# Which strain along [001] under uniaxial stress puts the density of Ge3SnTe4 (C2/m) where we want it

To find the strain along [001] under uniaxial stress that brings the density of Ge3SnTe4 (C2/m) to 6.277 g/cm³ (within 0.004 g/cm³), I ran a series of PET-MAD-S 1.6 calculations with UPET 0.3.1. The settings available are -1.6, -0.8, 0, +0.8 and +1.6 %. No other values can be run.

The first run, at 0 %, gives 6.257 g/cm³. The value so far is too low. Since stretching a crystal usually lowers its density, the next setting to try is -1.6 %, and that gives 6.300 g/cm³. From the last two results, a straight line hits the target at roughly -0.74 %. The nearest setting, -0.8 %, gives 6.278 g/cm³. That is within the tolerance, so the search stops here.

Below is a summary of every calculation mentioned above, listed in the order it was done.

| strain (%) | density (g/cm³) |
|---|---|
| 0 | 6.257 |
| -1.6 | 6.300 |
| -0.8 | 6.278 |